This section searches 9 crystals that contain aluminium for a shear modulus of 91.17 GPa, with a tolerance of 5.00 GPa. Each candidate is calculated in turn with r2SCAN+D3(BJ) using the unnamed code.

Earlier calculations provide the volume per atom for all candidates. These values are collected below.

| candidate | structure | volume per atom (Å³) |
|---|---|---|
| AlGa2N3 | Cmc2_1 | 10.9 |
| ScAlGa4N6 | Cm | 11.6 |
| Al2Ga3InN6 | C2/m | 9.5 |
| GaAlN2 | R-3m | 8.7 |
| Al3Ga2InP6 | P31m | 21.0 |
| Al3Ga2InAs6 | P31m | 23.3 |
| AlInAsP | P3m1 | 23.9 |
| Al2TeSe | R3m | 28.0 |
| YSc2AlN4 | I4/mmm | 11.5 |

For crystals that contain aluminium, earlier results indicate that the volume per atom and the shear modulus mostly move in opposite directions: a larger volume per atom tends to accompany a smaller value of shear modulus. The choice of candidates follows this.

First, GaAlN2 is calculated, giving a shear modulus of 196.70 GPa. To bring the value down, the next candidate is Al3Ga2InP6, with a larger volume per atom of 21.0 Å³. Its result is 49.09 GPa. The result lies below the target. The search therefore moves to YSc2AlN4, whose volume per atom is smaller at 11.5 Å³, and obtains 148.22 GPa. This result is too high, so the next candidate has a larger volume per atom: ScAlGa4N6, with 11.6 Å³. It gives 91.07 GPa. This crystal fulfils the condition, which concludes the search.